The question: which of 17 crystals that contain nitrogen has a band gap of 0.66 eV, within 0.09 eV? The band gap is calculated with SCAN in VASP 6.6.1, for one candidate at a time. Before these calculations, each crystal structure had been relaxed with PBEsol.

The mean atomic mass is already known for every candidate. It is listed below.

| candidate | structure | mean atomic mass (u) |
|---|---|---|
| Al2PN | R3m | 24.74 |
| In4P3N | P-43m | 70.78 |
| WMoN2 | P3m1 | 76.95 |
| HfWN2 | P-6m2 | 97.59 |
| Al2GaInN4 | Cm | 36.82 |
| ScInN2 | P4/mmm | 46.95 |
| Y3Al2InN6 | P3m1 | 43.30 |
| ScAlN2 | R-3m | 24.99 |
| Y3AlN4 | Cmmm | 43.72 |
| Y2Sc4AlGaN8 | Cmmm | 35.40 |
| Ca3SbN | Pm-3m | 51.20 |
| ScInN2 | Pmm2 | 46.95 |
| ZrNbN2 | P4/mmm | 53.04 |
| Al2GaInN4 | P-42m | 36.82 |
| YScAlN3 | Imm2 | 33.81 |
| ZrHf2TiN4 | P2/m | 69.01 |
| Sc3InN4 | P4/mmm | 38.21 |

Among crystals that contain nitrogen, a higher mean atomic mass mostly goes with a smaller band gap. We use this to choose the next candidate. ScInN2 (P4/mmm) comes first. Its band gap is 1.00 eV. A higher mean atomic mass should bring the value down. So we try ZrNbN2, at 53.04 u. The result is 0.00 eV. This is below the target. Next comes Ca3SbN, whose mean atomic mass is lower: 51.20 u. It gives 0.61 eV. That matches 0.66 eV. The search ends after three runs.